At what biaxial strain in the (0001) plane does the mean nearest-neighbour distance of SrAg4SbP (R3m) come to 2.7852 Å within 0.0020 Å? I determined this with PET-OMat-S calculations in UPET. The available runs cover -3, -2, -1 and 0 % and nothing in between.

I start at -2 % and get 2.7660 Å. At this point the value was too low, and it is known that stretching a crystal usually moves its atoms apart. Following that, I tried 0 %, which gave 2.7857 Å.

This lies close enough to the target of 2.7852 Å, and I stopped after two runs. An interpolation between the runs puts exactly 2.7852 Å at about -0.05 %.